# Finding the strain along [010] under uniaxial stress that gives PdPt5SiGe2 (Amm2) a target volume per atom

At which strain along [010] under uniaxial stress does the volume per atom of PdPt5SiGe2 (Amm2) reach 15.56 Å³, within 0.01 Å³? Calculations with PET-OMat-S in UPET answer this. Calculations can be run at -1.5, 0, +1.5 and +3 % and at no other settings.

Starting at 0 %, the result is 15.47 Å³. It is known that stretching a crystal usually gives it more volume. As the value so far is too low, +1.5 % is chosen next and yields 15.52 Å³. A straight line through the last two runs reaches the target at about +2.7 %. The nearest available setting, +3 %, gives 15.56 Å³. The result lies within the tolerance of the target, and the search stops after three runs.